Selecting from crystals that contain boron by formation energy

The target is a formation energy of −1.067 eV/atom, within 0.090 eV/atom, among 11 crystals that contain boron. Each candidate is calculated separately with rev-vdW-DF2 in VASP.

For all candidates the mean atomic mass is known beforehand:

```
candidate,structure,mean atomic mass (u)
InBSbN,Pmm2,65.3
GaBSb2,Aem2,81.0
GaBN2,P3m1,27.1
GaBN2,Amm2,27.1
GaBSb2N4,Pmm2,47.5
B4SbN3,P-6m2,25.9
AlInB2N4,P3m1,27.4
GaB5N6,P-62m,17.3
Sc2B3N5,Fmm2,19.2
ScGa2BN4,P-6m2,31.4
Ga2B2PN3,P-6m2,29.3
```

Earlier results for crystals that contain boron show that those with a higher mean atomic mass mostly have a higher formation energy. This guides the choice.

1. The first candidate is InBSbN, with a formation energy of 0.241 eV/atom.
2. This is above the target. A candidate with a lower mean atomic mass should help, and ScGa2BN4 has one, at 31.4 u. Its result is 0.015 eV/atom.
3. This is more than the target, which points toward a lower mean atomic mass. Sc2B3N5, with 19.2 u, gives −1.127 eV/atom.

This crystal is the one looked for, found after three runs.